There are 12 films with (010) faces that contain phosphorus to choose from, and the aim is an electron affinity of 5.112 eV, within 0.050 eV. Each candidate's electron affinity is computed separately at the PBEsol level in Quantum ESPRESSO. For each candidate the band gap has been computed before, and the results are set out here.

| candidate | crystal structure | film | band gap (eV) |
|---|---|---|---|
| Al3Ga2P5(010) | Cm | 5.8 Å | 0.388 |
| Ga3AsPN(010) | Cm | 5.5 Å | 0.641 |
| Ga4InAs2P3(010) | Cm | 4.0 Å | 1.655 |
| AlGaIn3P5(010) | Imm2 | 4.0 Å | 1.590 |
| Al3Ga2As3P2(010) | Cm | 5.9 Å | 0.273 |
| Al3GaSb3P(010) | Cm | 8.5 Å | 0.735 |
| Al2GaIn3As3P3(010) | Cm | 18.4 Å | 0.998 |
| Ga5As3P2(010) | Cm | 7.9 Å | 0.983 |
| Ga2In3As2P3(010) | Imm2 | 4.1 Å | 1.044 |
| GaIn3P4(010) | Cm | 4.1 Å | 1.928 |
| Ga3In2As3P2(010) | Imm2 | 8.1 Å | 0.796 |
| Al2GaP3(010) | Imm2 | 17.4 Å | 1.036 |

Which candidate to try is decided with reference to films with (010) faces that contain phosphorus, for which earlier work shows that a larger band gap is mostly accompanied by a smaller electron affinity.

1. Starting with Ga3In2As3P2(010), one obtains an electron affinity of 4.114 eV.
2. Being too low, the result points towards a smaller band gap. The choice falls on Al3Ga2As3P2(010) (0.273 eV), which gives 5.103 eV.

This crystal therefore meets the requirement, and the search is complete.